### Reaching a wanted volume per atom in Ge2TeS (P4/mmm) by adjusting the pressure

Using PBE in GPAW, we search for the pressure at which the volume per atom of Ge2TeS (P4/mmm) equals 21.7 Å³ to within 0.1 Å³. In answering this, we are restricted to the settings at which a run can be made, namely 0, 1.5, 3 and 6 GPa.

At 1.5 GPa, the first calculation gives a value of 23.2 Å³.

So far the result is too high. Physics tells us that pressure lowers the volume per atom, and following that hint we move to 6 GPa, where the value comes out at 21.7 Å³.

This meets the target of 21.7 Å³ within the tolerance, which brings the search to an end.